**Which biaxial strain in the (001) plane gives AlGa5P6 (Pm) the wanted strain normal to the plane**

For AlGa5P6 (Pm), we vary the biaxial strain in the (001) plane and calculate the strain normal to the plane with PBEsol in VASP until it meets -1.35 %, within 0.10 %. For this question, the workflow performs runs at -3, -1.5, +1.5 and +3 % and at no intermediate setting.

The search begins at -3 %, with a result of 1.51 %.
The value so far is too high. Since a crystal that is stretched in a plane usually gets thinner across it, the search moves to +1.5 %, which gives -0.69 %.
A linear estimate from the last two runs puts the target near +2.9 %. We run at +3 %, the closest available setting, and obtain -1.33 %.
This value falls within the tolerance, and the search concludes.

For reference, the following table lists the runs described above in chronological order.

```
strain (%)  normal strain (%)
-3                       1.51
1.5                     -0.69
3                       -1.33
```